### What biaxial strain in the (0001) plane gives ScInO3 (R3c) the mean nearest-neighbour distance we want?

The aim is to find the biaxial strain in the (0001) plane that gives ScInO3 (R3c) a mean nearest-neighbour distance of 2.097 Å, within 0.002 Å. This is worked out with a series of calculations using PBEsol in VASP 6.6.1. The choice is limited to the settings that can actually be calculated, namely -2, -1, 0, +1 and +2 %.

At -1 %, the first calculation comes out at 2.064 Å.

Physics gives a clear hint here, since stretching a crystal usually moves its atoms apart. As the value so far is too low, the next step is +1 %, which yields 2.086 Å.

A linear estimate from the last two runs points to about +2.0 %. The nearest setting we can use is +2 %, and it gives 2.097 Å.

This meets the target of 2.097 Å within the tolerance, so no further runs are needed. In all, the search took three runs.